Among 12 crystals that contain yttrium, one with a mean nearest-neighbour distance of 2.689 Å to within 0.030 Å is sought. Each candidate in turn is calculated with LDA in GPAW. The mean atomic mass of each candidate is already known and is listed below.

```
candidate	structure	mean atomic mass (u)
LuYPt2Sb2	P-4m2	150
YScAlInN4	Pmm2	41
YNiSb	half-Heusler	90
Y5GaN6	P-6m2	50
YPt2Sn	Heusler	149
YGa2	P6/mmm	76
LiYSe2	R-3m	63
Y4AsPS3	P-6m2	62
YGaSbP	Pmm2	78
CsYAl8	C2/m	44
Y3GaN4	P-4m2	49
LuYAl2O6	I-42m	41
```

Earlier results for crystals that contain yttrium show that those with a higher mean atomic mass mostly have a larger mean nearest-neighbour distance. This relation guides the choice among the candidates.

For YPt2Sn, the first candidate, the calculated mean nearest-neighbour distance is 2.887 Å.

Too high a result calls for a lower mean atomic mass. The choice falls on YNiSb, whose mean atomic mass is 90 u, and it gives 2.685 Å.

The value matches 2.689 Å within the tolerance, so this is the crystal sought.